### Screening of films with (11-20) faces for a chosen surface energy

The aim is to identify, among 11 films with (11-20) faces, one with a surface energy of 0.560 J/m² (within 0.040 J/m²), calculating candidates one after another with PBE in SIESTA 5.4.2.

Earlier calculations provide the mean nearest-neighbour distance of each candidate, as given in the table below.

| candidate | crystal structure | film | mean nearest-neighbour distance (Å) |
|---|---|---|---|
| YScO3(11-20) | P3m1 | 7.1 Å | 2.07 |
| In2AsP(11-20) | R3m | 6.4 Å | 2.61 |
| CuAuI2(11-20) | P3m1 | 6.7 Å | 2.67 |
| Ti2O(11-20) | CdI2 type | 7.4 Å | 2.05 |
| NaBeAs(11-20) | P6_3/mmc | 5.7 Å | 2.37 |
| BaGaCu2(11-20) | R-3m | 6.5 Å | 2.69 |
| ZnO(11-20) | wurtzite | 8.2 Å | 1.95 |
| LiCuS(11-20) | P6_3/mmc | 7.8 Å | 2.32 |
| LaCuO2(11-20) | R-3m | 7.6 Å | 1.95 |
| SnGeSiC(11-20) | R3m | 7.5 Å | 2.08 |
| Na2BrCl(11-20) | R-3m | 10.4 Å | 2.82 |

In earlier results for films with (11-20) faces, a larger mean nearest-neighbour distance usually came with a lower surface energy. Candidates were selected with this in mind. To begin, CuAuI2(11-20) is taken, giving a surface energy of -0.006 J/m². Since the value falls short, a candidate with a smaller mean nearest-neighbour distance comes next. That is NaBeAs(11-20) (2.37 Å), which gives 1.011 J/m². As the value is above the target, In2AsP(11-20) is chosen next for its larger mean nearest-neighbour distance of 2.61 Å, and it gives 0.571 J/m². Because this result lies within the tolerance, this crystal is the one sought, identified after three runs.